Which of these 12 crystals of three elements has an effective hole mass of 1.49 mₑ, within 0.05 mₑ? We calculate the effective hole mass for one candidate at a time, using PBE in Quantum ESPRESSO. Keep in mind that the structures were first relaxed with PBEsol, and only then were the values calculated with another method.

Here is the minimum direct gap for each candidate, as found in earlier calculations:

| candidate | minimum direct gap (eV) |
|---|---|
| AlGa3O6 (R3) | 3.58 |
| Cs5Br2Cl3 (Cmmm) | 4.90 |
| ScGaO3 (P3m1) | 2.81 |
| RbIF2 (R-3m) | 2.67 |
| YGaN2 (R-3m) | 1.95 |
| Ga4SeS3 (Pm) | 2.02 |
| GeSn3O8 (C2/m) | 0.98 |
| Ga2InN3 (I-4m2) | 0.75 |
| InAlSb2 (P-4m2) | 0.52 |
| Sc3In2N5 (R-3m) | 1.85 |
| Cd2SeS (P3m1) | 0.75 |
| Al4InP5 (R3m) | 2.04 |

To choose well, we use what earlier results show for crystals of three elements, namely that a larger minimum direct gap mostly comes with a larger effective hole mass. For Al4InP5, the first one we try, the effective hole mass is 0.37 mₑ. To bring the value up, we go to a crystal with a larger minimum direct gap: AlGa3O6, at 3.58 eV. This gives 1.47 mₑ. We have found our crystal, so the search is finished.